**MnO (I-4m2): setting the strain normal to the plane by biaxial strain in the (001) plane**

Using the unnamed code with LDA, we look for the biaxial strain in the (001) plane at which the strain normal to the plane of MnO (I-4m2) comes to 1.152 %, to within 0.200 %. At settings other than -1.5, -0.75, +0.75 and +1.5 %, no runs can be done.

The search begins at -1.5 %, with a result of 2.445 %. The value so far is too high. Since a crystal that is stretched in a plane usually gets thinner across it, the next run moves to -0.75 %, which gives 1.213 %. This falls within the tolerance, so the search for 1.152 % ends with two runs.